The volume per atom of Ta2NbN3 (Cm) should come to 10.45 Å³, within 0.03 Å³. Runs with PBEsol in VASP search for the biaxial strain in the (001) plane that gives it. Settings are limited to -2, -1, 0, +1 and +2 %.

First run at 0 %: 10.65 Å³.

Because stretching a crystal usually gives it more volume, a value that is too high points to −2 % as the next setting. It gives 10.35 Å³.

A straight line through the last two runs reaches the target at about −1.3 %. The nearest available setting, −1 %, gives 10.50 Å³.

No setting meets the target 10.45 Å³. The neighbouring settings −2 % and −1 % bracket it without either result falling within tolerance, and −1 % comes closest with 10.50 Å³. Linear interpolation between them puts the target near −1.3 %.